Which of 13 crystals of space group C2/m has a heat capacity at 300 K of 17.20 J/(K·mol of atoms), within 0.30 J/(K·mol of atoms)? Candidates are calculated one by one with PBEsol in VASP 6.6.1. The mean nearest-neighbour distance of every candidate is known from earlier calculations and listed below.

| candidate | mean nearest-neighbour distance (Å) |
|---|---|
| BaSr3Li4P4 | 2.7458 |
| TlBiTeSe | 3.0556 |
| NbP2 | 2.4475 |
| NbAs2 | 2.5976 |
| In2Cu3RhO6 | 1.9018 |
| NbSb2 | 2.8398 |
| Ga2InCu3O6 | 1.8930 |
| AlIn2Cu3O6 | 1.8957 |
| Ca6As2PI3 | 2.9660 |
| SrCaMg4Sb4 | 2.9313 |
| Y2Si2O7 | 1.7462 |
| Al2Cu3RhO6 | 1.8713 |
| YTlTeS | 2.9189 |

Earlier results for crystals of space group C2/m show that a larger mean nearest-neighbour distance mostly goes with a higher heat capacity at 300 K. This guides the choice. A first run on AlIn2Cu3O6 returns a heat capacity at 300 K of 19.55 J/(K·mol of atoms). The last result is above the target, so the search moves to a smaller mean nearest-neighbour distance. Y2Si2O7, with 1.7462 Å, gives 17.31 J/(K·mol of atoms). This is the crystal that was looked for.